Finding the pressure that gives NaTlO2 (R-3m) a wanted minimum direct gap

Here we search for the pressure that gives NaTlO2 (R-3m) a minimum direct gap of 0.76 eV, within 0.01 eV, using LDA in SIESTA. The crystal structures were relaxed beforehand with another method, PBEsol. Keep in mind that runs can be done at 0, 1.5, 3 and 4.5 GPa and nowhere in between.

A first run at 0 GPa gives 0.71 eV. The first result, taken at an end of the range, was too low. That leaves settings on one side only, so we go on with 3 GPa, which yields 0.80 eV. Draw a straight line through the last two results: it hits the target near 1.7 GPa. The nearest setting we can use is 1.5 GPa, and it gives 0.75 eV. That is close enough to the target of 0.76 eV, and we are done after three runs.

The runs described above appear below in the same order as they were made.

```
pressure (GPa)  minimum direct gap (eV)
0                                  0.71
3                                  0.80
1.5                                0.75
```